Which strain along [0001] under uniaxial stress brings the volume per atom of GaInBP3 (P3m1) to 18.70 Å³? We accept results within 0.01 Å³. Each run is done with UPET 0.3.1 at the PET-OMat-S+D3(BJ) level. Runs can be done at -3, -2, -1 and 0 % and nowhere else. Any answer has to come from one of these settings.

Run 1 is at 0 % and gives 18.77 Å³. The search stands at a value that is too high. It is known that stretching a crystal usually gives it more volume. Following that, the next setting is −2 %. It gives 18.60 Å³. A straight line through the last two points hits the target near −0.8 %. Running at −1 %, the closest setting, gives 18.69 Å³. The result falls within the tolerance. The search is done, with three runs in total.

This table gathers all runs described so far. Each row is one run, in order.

```
strain (%)  volume per atom (Å³)
0                          18.77
−2                         18.60
−1                         18.69
```